The aim here is to find the biaxial strain in its plane at which the electron affinity of TlBr (single layer) reaches 2.539 eV, within 0.006 eV. The calculations use PBE in VASP 6.6.1. Calculations were possible only at 0, +0.8, +1.6 and +3.2 %.

Starting with 0 %, we get 2.418 eV.

Our first run used the outermost setting there is, and the value it gave is too low. That leaves just one side to explore, so we move on to +0.8 %, which yields 2.459 eV.

A linear estimate from the last two runs puts the target near +2.36 %, so we run at +1.6 %, the closest setting available, and get 2.490 eV.

The straight line through the last two points meets the target at roughly +2.86 %. At +3.2 %, the closest available setting, the result is 2.541 eV.

With this result inside the tolerance, we can stop the search.